My aim in this section is to find the shear strain between [100] and [001] at which Zr2TiMoSi8 (Amm2) attains a mean nearest-neighbour distance of 2.529 Å, to within 0.001 Å. The calculations were done with MACE-MPA-0, using MACE. Calculations are available only at the following settings: 0, +1.2, +2.4 and +3.6 %.

I started the search at 0 %, where the value comes out as 2.542 Å. I began at one end of the range of settings, and the result there was too high. All remaining candidates lie on the opposite side, so the second run uses +1.2 %. It gives 2.537 Å.

On a linear estimate from the last two runs, the target lies at about +3.1 %. The next run was therefore at +3.6 %, which is as close as the settings allow, and it gives 2.521 Å. From the last two runs, a linear estimate puts the target at roughly +2.4 %. At +2.4 %, the nearest available setting, the result is 2.529 Å. This lies within the tolerance of the target, so I end the search here, after four runs.